The question is which of 15 films that contain copper has an electron affinity of 3.62 eV, within 0.09 eV. I calculated the electron affinity for one candidate at a time, with PBE in SIESTA. The crystal structures had been relaxed beforehand with PBEsol, a different method from the one used here.

Earlier calculations give the band gap of each candidate. Here they are:

| candidate | crystal structure | film | band gap (eV) |
|---|---|---|---|
| InCuSe2(110) | I-42d | 4.1 Å | 1.5 |
| LuCuS2(11-20) | P3m1 | 7.6 Å | 1.7 |
| Cu2SnS3(010) | Cc | 17.2 Å | 0.2 |
| Li2AlCuAs2(11-20) | R3m | 8.3 Å | 0.5 |
| CuScO2(11-20) | P6_3/mmc | 8.0 Å | 2.2 |
| AlCuTe2(11-20) | P3m1 | 8.5 Å | 1.0 |
| Li3Cu2Br5(001) | – | 14 Å, Cu at the surface | 1.2 |
| CdCu2GeSe4(100) | I-42m | 11.5 Å | 0.7 |
| CuH(10-10) | wurtzite | 9.8 Å | 0.6 |
| TiCdCu2S4(100) | I-42m | 8.2 Å | 0.6 |
| AlIn2Cu3O6(010) | C2/m | 14.2 Å | 0.4 |
| CuAgI2(11-20) | P3m1 | 6.5 Å | 2.1 |
| CuAsS(010) | Pnma | 5.6 Å | 1.0 |
| InCu3O2(0001) | R-3m | 6.5 Å | 0.9 |
| MgCuO2(100) | Pmn2_1 | 6.6 Å | 0.4 |

For films that contain copper, earlier results link the two properties in opposite directions. Those with a larger band gap mostly have a smaller electron affinity. I picked candidates on that basis.

The search began with LuCuS2(11-20). That gives 2.81 eV.

Too low, so I picked Li3Cu2Br5(001), whose band gap is smaller at 1.2 eV. Its result is 3.59 eV.

That matches the target of 3.62 eV. The search ends with this crystal, after two runs.